The aim is to determine at which share of Ga replaced by In the band gap of AlGa3O6 (Cm) reaches 2.27 eV, within 0.08 eV. This is addressed with calculations at the AM05 level in VASP 6.6.1. The geometries were not optimized with the present method. They had been relaxed with PBEsol in advance. Calculations are available only at 0, 33.3, 66.7 and 100 %.

At 66.7 %, the starting point, the calculation gives 1.80 eV. Since the result falls short of the target and the direction of the dependence is not yet known, a further run follows at 33.3 %. The result there is 2.28 eV.

The result meets the target of 2.27 eV within the tolerance, so the search stops after two runs. If interpolated between the runs, a value of exactly 2.27 eV is obtained at approximately 34.0 %.